## Searching crystals of space group P2_1/c for a target band gap

To find a crystal among 13 crystals of space group P2_1/c with a band gap of 0.88 eV to within 0.10 eV, sequential PBE+D3(BJ) calculations were carried out in VASP.

The mean atomic mass, already known for every candidate, is listed in the following table.

\begin{tabular}{lr}
\hline
candidate & mean atomic mass (u) \\
\hline
Sn5O6 & 63 \\
Se3Cl2 & 62 \\
AgSb2 & 117 \\
AsPS3 & 40 \\
NaBH4O4 & 10 \\
SiS2 & 31 \\
AgF2 & 49 \\
P2Te3 & 89 \\
InH3O3 & 24 \\
VOF3 & 25 \\
S3Cl2 & 33 \\
Te3Cl2 & 91 \\
NbCoTe2 & 102 \\
\hline
\end{tabular}

Among crystals of space group P2_1/c, a higher mean atomic mass had mostly gone with a smaller band gap in earlier results, and this was used to select the next candidate.

The first candidate was AgF2, with a calculated band gap of 0.00 eV. To raise the result, we selected VOF3, whose mean atomic mass of 25 u was lower, and obtained 3.28 eV. A straight line through the last two results placed the target at a mean atomic mass of about 43 u. Of the remaining candidates, AsPS3 came closest, with 40 u, and gave 1.62 eV. The interval from 40 u to 49 u in mean atomic mass was indicated by the results and the search rule as the location of the wanted crystal. No untried candidate lay within it, so the search was closed. The closest computed value was that of AsPS3, 1.62 eV.